Adjustment of pressure to reach the required volume per atom of Ba2NiMoSe6 (Fm-3m)

Calculations with PBEsol in VASP were run to find the pressure that brought the volume per atom of Ba2NiMoSe6 (Fm-3m) to 23.0 Å³ within 0.1 Å³. Runs were restricted to 0, 1.5, 3 and 6 GPa.

A first calculation at 0 GPa returned 23.9 Å³.

It was known that pressure lowers the volume per atom. As the current value was too high, the search moved to 3 GPa, which gave 23.0 Å³. That value lay within the tolerance, and the search was closed.